Crystals that contain zinc: selecting by bulk modulus

The task is to find, among 12 crystals that contain zinc, one with a bulk modulus of 204.9 GPa, within 3.0 GPa. Candidates are calculated one by one with MACE-MPA-0 in MACE.

We start from known values. Earlier calculations give the following volume per atom for the candidates:

| candidate | structure | volume per atom (Å³) |
|---|---|---|
| Mg6ZnS7 | R-3m | 17.6 |
| Zn8TeSe3S4 | P3m1 | 22.6 |
| Zn2CuO3 | I-4m2 | 12.3 |
| Zn4TeSeS2 | Pmm2 | 23.3 |
| Mg2ZnHgTe2S2 | Fmm2 | 28.6 |
| ZnSiO3 | R-3c | 11.2 |
| LaZnPt2 | P6_3/mmc | 19.4 |
| Zn6TeSe3S2 | Pm | 23.4 |
| Zn4Te2SeS | Pmm2 | 25.8 |
| ZnSiN2 | P-6m2 | 10.5 |
| Mg2ZnCdS4 | Cm | 23.1 |
| MgZn5O6 | P31m | 12.4 |

Among crystals that contain zinc, earlier results link the two properties. When the volume per atom is larger, the bulk modulus is mostly lower. The choice follows this. The search begins with Mg2ZnCdS4, whose bulk modulus is 56.7 GPa. Too low. Next comes a crystal with a smaller volume per atom, ZnSiN2 (10.5 Å³). Result: 206.8 GPa. This crystal matches the target 204.9 GPa. The search stops after two runs.